To find where the density of ScGaN2 (R-3m) equals 5.645 g/cm³ within 0.010 g/cm³, we vary the biaxial strain in the (0001) plane and calculate each setting with PBE in VASP. We compute this quantity only at -1, 0, +1 and +2 %.

Starting at +1 %, we obtain a value of 5.477 g/cm³.

So far the value is too low. The known trend that stretching a crystal usually lowers its density points toward 0 %, and the run there produces 5.562 g/cm³.

From a linear estimate, the target lies at about -1.0 %. The nearest setting we can use is -1 %, and it yields 5.650 g/cm³.

With this value inside the tolerance around the target of 5.645 g/cm³, the search concludes.